There are 10 point defects in crystals that contain sulfur to choose from, and the target is a change in volume per atom of −1.171 %, within 0.200 %. Each candidate gets its own PBE+D3(BJ) calculation in GPAW.

Previous calculations supply the distance to the site's neighbours for all of the candidates, collected here.

```
candidate    crystal structure                                                                defect  mean distance to neighbours (Å)
MoS2                  P6_3/mmc  As-doped, +1.5% biaxial strain in the (0001) plane, cell of 24 atoms                           2.5291
Zr2HfS6                   C2/m                                                              16.7% Sb                           2.5898
Nb2SeS3                   P3m1                                            Br-doped, cell of 24 atoms                           2.6683
Ga2SeS                    P3m1                                            Te-doped, cell of 32 atoms                           2.6251
WS2                        R3m                                                              12.5% Sb                           2.7437
MoSeS                     P3m1                                            As-doped, cell of 36 atoms                           2.5330
TaNbSe2S2                 P3m1                                                                25% As                           2.7232
TaFeS4                   P-6m2                                                                25% Br                           2.6429
Hf4Te3Se3S2               P3m1                                            Bi-doped, cell of 36 atoms                           2.9304
ZrSnS4                    P3m1                                            Ga-doped, cell of 24 atoms                           2.4979
```

A useful pattern holds for point defects in crystals that contain sulfur in earlier results: a larger distance to the site's neighbours mostly comes with a larger change in volume per atom.

The search starts with WS2 with 12.5% Sb, which gives 2.452 %. Too high, then. Next is Ga-doped ZrSnS4, whose distance to the site's neighbours of 2.4979 Å is smaller, and it yields −3.177 %. Going by a straight line through the last two results, the target should sit at a distance to the site's neighbours of about 2.5855 Å. Next comes Zr2HfS6 with 16.7% Sb (2.5898 Å), giving 0.913 %. Joining the last two results with a straight line points to a distance to the site's neighbours of roughly 2.5430 Å. That makes As-doped MoSeS, with 2.5330 Å, the next choice. It returns −0.597 %. By a linear estimate from the last two results, the target lies near a distance to the site's neighbours of 2.5114 Å. The closest remaining candidate is As-doped MoS2, at 2.5291 Å, which yields −1.378 %. After five runs, the search ends without a match. Judging by the results so far and the rule that steered the search, the crystal being sought should have a distance to the site's neighbours between 2.5291 Å and 2.5330 Å, yet none of the untried candidates falls in that range. The nearest result came from As-doped MoS2, at −1.378 %.